### Target lattice parameter c for Si2C3 (R3m): search over the pressure

This section finds the pressure that gives Si2C3 (R3m) a lattice parameter c of 43.495 Å. The tolerance is 0.080 Å. rev-vdW-DF2 calculations in VASP are used. Runs are possible only at 0, 1.5, 3 and 6 GPa.

We start at 1.5 GPa. The result is 43.657 Å. So far the value is too high. We know that pressure usually shortens the lattice parameters. The search therefore moves to 6 GPa and obtains 42.792 Å. Drawing a straight line through the last two results gives about 2.3 GPa. At 3 GPa, the nearest setting, the result is 43.446 Å. The target is met within the tolerance, and the search is complete.